## Locating a wanted refractive index at 193 nm among crystals that contain sulfur

This section seeks, among 11 crystals that contain sulfur, a crystal whose refractive index at 193 nm equals 2.11 to within 0.04, with each candidate calculated in turn using PBEsol as implemented in VASP 6.6.1. The band gap of each candidate, known from earlier calculations, is listed in the following table.

\begin{tabular}{lrr}
\hline
candidate & structure & band gap (eV) \\
\hline
CaAg2S2 & P-3m1 & 0.773 \\
TiPbS3 & cubic perovskite & 0.000 \\
GaIn3S6 & P1 & 1.122 \\
Ca2AgAu3Si2S8 & P2 & 0.731 \\
CuInS2 & P-4m2 & 0.000 \\
Mg2InAgS4 & I-42m & 1.631 \\
Ga3InS6 & P1 & 1.778 \\
CdHg3S4 & Pm-3m & 0.000 \\
CaAu2SiS4 & I222 & 0.914 \\
In4Cu4SeS7 & Imm2 & 0.000 \\
Ag2HgSnSe2S2 & Amm2 & 0.000 \\
\hline
\end{tabular}

Among crystals that contain sulfur, a larger band gap has mostly gone together with a higher refractive index at 193 nm in earlier results, which provides a guide for the search.

For the first candidate, CdHg3S4, the result is 1.17.

With the value too low, the next choice is Mg2InAgS4, which has a larger band gap of 1.631 eV and gives 2.37.

From a straight line through the last two results, the target should correspond to a band gap of roughly 1.278 eV, and the nearest remaining candidate, GaIn3S6 with 1.122 eV, gives 2.19.

A linear estimate from the two latest results gives a band gap of about 0.896 eV for the target, and CaAu2SiS4, which at 0.914 eV comes nearest among the remaining crystals, gives 2.16.

Drawing a straight line through the two most recent results places the target near a band gap of 0.567 eV, so Ca2AgAu3Si2S8, the closest of those left at 0.731 eV, is calculated next and yields 2.12.

This is accordingly the crystal that the search set out to find.